A screen of phosphorus-doped crystals by substitution energy

Our aim was to find a candidate among 8 phosphorus-doped crystals with a substitution energy within 0.090 eV of 0.808 eV. The calculations were done one crystal at a time in the unnamed plane-wave code with PBEsol.

From earlier calculations we already know the change in volume per atom for every candidate. These values are shown here:

\begin{tabular}{lrrr}
\hline
candidate & crystal structure & defect & change in volume (\%) \\
\hline
Sc2O3 & C2/m & P-doped, cell of 45 atoms & 2.785 \\
Ta3CN2 & Cm & P-doped, cell of 36 atoms & 2.700 \\
Mg2Zn2HgSe5 & I-4m2 & P-doped, cell of 50 atoms & -0.343 \\
CdCu2SnSe4 & I-42m & P-doped, cell of 32 atoms & -0.926 \\
TaN & WC type & P-doped, cell of 36 atoms & 2.667 \\
BiVO4 & I4\_1/a & P-doped, cell of 24 atoms & 0.719 \\
NbMo3As4 & Pm & P-doped, −1\% biaxial strain in the (001) plane, cell of 32 atoms & -0.358 \\
CsRbIn2Te4 & C2 & P-doped, cell of 32 atoms & -1.802 \\
\hline
\end{tabular}

Previous results for phosphorus-doped crystals suggest that the change in volume per atom and the substitution energy tend to rise together: a larger change in volume per atom mostly means a higher substitution energy. We let this guide our choice.

For P-doped TaN, our first candidate, we get a substitution energy of 3.075 eV. This is higher than we want, so we went to P-doped BiVO4, whose change in volume per atom of 0.719 % is smaller. We get 0.763 eV. This crystal fits the target of 0.808 eV, and the search ends after two runs.